To find which of 11 crystals that contain nitrogen reaches a refractive index of 1.72, to within 0.04, the candidates go through r2SCAN+D3(BJ)-ATM calculations in the unnamed code one at a time.

The table shows the band gap for every candidate, taken from earlier calculations.

| candidate | structure | band gap (eV) |
|---|---|---|
| AlCdNO | Pmc2_1 | 1.18 |
| ZnCd2C3N6 | C2/m | 2.73 |
| ZrZnN2 | P3m1 | 2.48 |
| ZrTi3N4O2 | Amm2 | 1.06 |
| Hf3Ge3N8 | Imm2 | 1.26 |
| Sc4InN5 | C2/m | 1.10 |
| AgPN2 | I-42d | 2.40 |
| Ti2N2O | I4/mmm | 0.99 |
| Zr3Ge3N8 | Imm2 | 1.16 |
| Ca2H3NO6 | P-62m | 3.35 |
| CaAlNO | Pmc2_1 | 2.33 |

Among crystals that contain nitrogen, a larger band gap has mostly gone with a lower refractive index in earlier results, and the search uses this to pick candidates.

We begin with ZnCd2C3N6. Its refractive index comes out as 2.07. The result lies above the target. We move to a crystal with a larger band gap, Ca2H3NO6 (3.35 eV), and get 1.69. That matches the target of 1.72 within the tolerance, so the search ends with this crystal.